Among 12 crystals of three elements, the crystal with a longitudinal speed of sound of 6.69 km/s, within 0.20 km/s, was searched for by calculating candidates individually with optB86b-vdW in VASP 6.6.1.

Prior calculations have established the volume per atom of all the candidates, and we summarise them as follows.

| candidate | volume per atom (Å³) |
|---|---|
| Ru3GaC (Pm-3m) | 12.8 |
| Sc2InN3 (P-3m1) | 11.8 |
| Sc4Al3Ru (Im-3m) | 18.2 |
| ScAlN2 (P-4m2) | 12.4 |
| ScAl3N4 (P-43m) | 11.5 |
| GaAgSe2 (P-4m2) | 25.0 |
| LiAl2Rh (Heusler) | 13.6 |
| MgZnO2 (P3m1) | 12.0 |
| Al4PN3 (P-43m) | 12.7 |
| TaMoC2 (P4/mmm) | 10.7 |
| GaAgTe2 (P-4m2) | 30.8 |
| Al2RhOs (Heusler) | 13.5 |

The selection relied on a trend seen in earlier results for crystals of three elements, in which a larger volume per atom usually accompanies a lower longitudinal speed of sound. We began with ScAlN2, for which the longitudinal speed of sound was calculated to be 8.56 km/s. With the result above the target, the search moved to Sc4Al3Ru, whose volume per atom is larger at 18.2 Å³, and obtained 6.48 km/s. The result lies below the target. The next candidate, LiAl2Rh, has a smaller volume per atom (13.6 Å³) and gave 6.39 km/s. Contrary to the rule of thumb, the value for LiAl2Rh lies further from the target, so the volume per atom is not all that matters. The search was continued. Since the value was too low, Al4PN3 was calculated next, its volume per atom of 12.7 Å³ being smaller. The result was 9.50 km/s. Since the value was too high, Al2RhOs was calculated next, its volume per atom of 13.5 Å³ being larger. The result was 6.06 km/s. To raise the value, a candidate with a smaller volume per atom was selected. Ru3GaC, with 12.8 Å³, gave 6.59 km/s. This crystal thus satisfies the target of 6.69 km/s and concludes the search.